At which biaxial strain in the (0001) plane does YScB2O6 (R-3) reach an effective hole mass of 1.67 mₑ, within 0.01 mₑ? I worked this out with PBE calculations in VASP 6.6.1. For the setting itself, the options are limited to 0, +1, +2 and +3 %.

Starting at 0 %, the calculation gave 1.64 mₑ.

Because the starting run was at the edge of the settings and fell short, the candidates narrowed to one side. Running +1 % gave 1.67 mₑ. This lands close enough to the target of 1.67 mₑ, and the search ended after two runs.